The share of Na replaced by K that gives Na2AlIn (I-4m2) a chosen mean nearest-neighbour distance

For Na2AlIn (I-4m2), the mean nearest-neighbour distance depends on share of Na replaced by K. The aim is a value of 3.07 Å, within 0.01 Å. The calculations are done with PBEsol in VASP 6.6.1. The settings at which a calculation may be performed are restricted to 0, 25, 50, 75 and 100 %.

The first result is 3.25 Å. It comes from the run at 75 %.
The value is too high. With one run, the direction is open. A second run at 25 % yields 3.13 Å.
The last step went the right way but not far enough. So the next run is further on, at 0 %. It gives 3.07 Å.
The target is met within the tolerance. That ends the search after three runs.